We search 10 films that contain strontium for one with a surface energy of 1.85 J/m² within 0.04 J/m², calculating the surface energy with PET-OMat-S+D3(BJ) in UPET for one candidate at a time.

The table below lists the mean nearest-neighbour distance of each candidate from earlier calculations.

```
candidate       crystal structure    film  mean nearest-neighbour distance (Å)
Sr2TiSnO6(100)               I4/m   8.4 Å                                 2.05
SrAgAs(11-20)            P6_3/mmc   8.9 Å                                 2.76
Sr3P2(10-10)                P-3m1  17.6 Å                                 2.98
SrZnO2(001)                  Pnma  16.9 Å                                 2.09
Sr2HfO4(010)                 Pbam   5.2 Å                                 2.15
SrSb2O6(11-20)              P-31m   5.4 Å                                 1.99
K5Sr2As3(100)              I4/mmm   8.1 Å                                 3.26
SrSiN2(010)                P2_1/c   7.3 Å                                 1.90
BaSrO2(11-20)                R-3m   3.8 Å                                 2.36
SrAlGaSe4(101)             P4/nbm   4.8 Å                                 2.50
```

Earlier results for films that contain strontium show that those with a larger mean nearest-neighbour distance mostly have a lower surface energy, and this trend guides the choice among the candidates.

We start with Sr2TiSnO6(100), whose surface energy comes out at 1.30 J/m².

Being below the target, this points to a crystal with a smaller mean nearest-neighbour distance, and SrSiN2(010), at 1.90 Å, yields 1.83 J/m².

The result identifies this crystal as the one sought.